Calculations with SevenNet-l3i5+D3(BJ) in SevenNet determine the biaxial strain in the (001) plane at which the strain normal to the plane of Si5GeN8 (Pm) comes to 1.17 %, within 0.10 %. The available settings are limited to -1.5, -0.75, +0.75 and +1.5 %.

A first calculation at +1.5 % yields −1.15 %. So far the value was too low. The next setting, −0.75 %, lies on the side indicated by the fact that a crystal that is stretched in a plane usually gets thinner across it. Its result was 0.57 %. A linear estimate points to roughly −1.53 %, so the next run is at the nearest setting, −1.5 %. It gives 1.13 %. This lies within the tolerance of the target, so the search ends.